Among 14 crystals that contain vanadium, I looked for one with a maximum atomic spin moment of 2.520 μB (within 0.020 μB), calculating the candidates one after another with PBE+D3(BJ) in GPAW.

Earlier calculations already give the mean nearest-neighbour distance for every candidate, as listed here:

```
candidate,structure,mean nearest-neighbour distance (Å)
NbVSe2S2,P-6m2,2.4777
VPtSe2S2,P2/m,2.4312
TaVTe4,P2/m,2.7185
V2TeSe3,P3m1,2.5093
VBr2,CdI2 type,2.6224
VW3Se3S5,P3m1,2.4239
Ti3VS8,P2/m,2.3888
VWTe2SeS,P3m1,2.5307
Hf3V2Se8S2,P3m1,2.5673
VTeSe,R3m,2.5474
VReSeS3,P3m1,2.3854
VTeSe,P-6m2,2.5832
VMoSe4,P-6m2,2.5036
VPtSe4,P2/m,2.5068
```

Since earlier results for crystals that contain vanadium show that a larger mean nearest-neighbour distance mostly comes with a larger maximum atomic spin moment, that relation is used to decide which candidate to try. The search begins with VPtSe2S2, for which the maximum atomic spin moment is 1.223 μB. As the result lies below the target, the search continues with VBr2, where the mean nearest-neighbour distance is larger at 2.6224 Å, and obtains 2.529 μB. Since this meets the target value 2.520 μB, the search is finished.